The target was a minimum direct gap of 1.75 eV, within 0.20 eV, among 13 crystals of space group P6_3mc. Each candidate was calculated separately with LAK in VASP 6.6.1. The geometries used here came from an earlier relaxation with PBE.

The candidates and their known values of mean atomic mass were as follows.

```
candidate  mean atomic mass (u)
AlGa2N3                      35
MgS                          28
SiGe                         50
ZnO                          41
HfSiC2                       58
MgO                          20
ZrSiC2                       36
SrIn2SbP                     94
MgSe                         52
CaIn2AsP                     75
TiSiC2                       25
MgTe                         76
BaIn2SbP                    104
```

In earlier results for crystals of space group P6_3mc, those with a higher mean atomic mass had mostly shown a smaller minimum direct gap. The candidates were selected on this basis. The search started with MgO, for which the result was 4.29 eV. Since the value was above the target, the search moved to a higher mean atomic mass with CaIn2AsP, at 75 u, which gave 1.02 eV. A linear estimate through the last two results suggested a mean atomic mass near 63 u. The nearest remaining candidate, HfSiC2 at 58 u, yielded 1.61 eV. This was the crystal that had been looked for, and the search ended.